Density of Li2TaNbO6 (R3) as a function of biaxial strain in the (0001) plane

The search described here concerns the biaxial strain in the (0001) plane at which the density of Li2TaNbO6 (R3) attains 5.446 g/cm³, allowing a deviation of 0.010 g/cm³. It relies on calculations with PBE, run in VASP. For this purpose, computations are limited to the values 0, +1, +2 and +3 %.

A first calculation is carried out at +2 % and returns 5.351 g/cm³. It is known that stretching a crystal usually lowers its density. As the value at this stage is too low, the search proceeds to 0 %, which gives 5.541 g/cm³. A straight line through the last two runs reaches the target at about +1.0 %. The nearest available setting is +1 %, which gives 5.446 g/cm³. This value lies within the tolerance, and the search concludes.